So, for Ba2ZrTiO6 (Pmm2): which biaxial strain in the (001) plane brings its minimum direct gap to 2.81 eV, to within 0.01 eV? We'll work it out with AM05, using SIESTA. The geometries come from an earlier relaxation with PBE. The runs are limited to -2.25, -1.5, -0.75 and 0 %, with nothing in between.

The first run, at 0 %, gives 2.68 eV. Too low on the first try, and that was at the end of the range, so there is nothing further in that direction. We go to -0.75 %, which comes out at 2.73 eV. From a straight line through the last two runs, the target should be around -1.95 %. We run at -2.25 %, the nearest available setting, and get 2.93 eV. If you draw a straight line through the last two points, it reaches the target near -1.35 %. So we go to -1.5 %, the closest available, and get 2.81 eV. That's within the tolerance of the target, so we can stop here.